# Selection of crystals that contain oxygen by electronic permittivity

Which of 9 crystals that contain oxygen has an electronic permittivity of 7.615, to within 0.200? To answer this, the electronic permittivity is calculated for individual candidates in turn, using PBEsol+U in the unnamed code.

The following table summarises the minimum direct gap of the candidates, taken from earlier calculations.

```
candidate          minimum direct gap (eV)
GeO2 (rutile)                        1.566
CuScO2 (P6_3/mmc)                    3.192
ScAuO2 (R-3m)                        1.794
SiO2 (rutile)                        5.354
MgZnO2 (R-3m)                        3.156
LiScO2 (P6_3/mmc)                    3.775
ScAuO2 (P6_3/mmc)                    1.896
LiScO2 (R-3m)                        3.844
TiO2 (rutile)                        2.318
```

The selection relies on a trend seen in earlier results for crystals that contain oxygen: those with a larger minimum direct gap mostly have a lower electronic permittivity.

Starting with SiO2, the calculation yields an electronic permittivity of 3.485. With the result too low, a candidate with a smaller minimum direct gap is selected, namely TiO2 at 2.318 eV. It yields 6.753. To raise the result, the next crystal has a smaller minimum direct gap: ScAuO2 (R-3m), at 1.794 eV. Its calculation gives 7.725. This is the crystal that was sought, and the search ends.